Finding the share of Se replaced by S that gives GeSe (single layer) a chosen band gap

We look for the share of Se replaced by S that gives GeSe (single layer) a band gap of 1.77 eV, to within 0.04 eV. Each run is an HSE06 calculation in VASP 6.6.1. The structures were relaxed beforehand with PBE, a different method. Only a limited set of settings is available. It consists of 0, 25, 50, 75 and 100 %.

At 50 %, the first run gives 1.91 eV.

Too high, then. With one run, the direction is not yet clear. We try 75 % next and get 2.08 eV.

A straight line through the last two runs reaches the target near 29 %. The closest available setting is 25 %. It gives 1.76 eV.

It meets the tolerance. In total the search took three runs.